This search looks for the biaxial strain in the (0001) plane at which the band gap of SbI3 (R-3) equals 1.919 eV within 0.006 eV. Each run is a PBE+D3 calculation in SIESTA. Runs are possible at 0, +1, +2 and +3 %, and at no settings outside this list.

The run at 0 % comes first and gives 1.994 eV.

Because the first run, at the end of the range, gave a value that was too high, I could only move in one direction. I chose +2 % and obtained 1.919 eV.

With that, the target is met and no further runs are needed.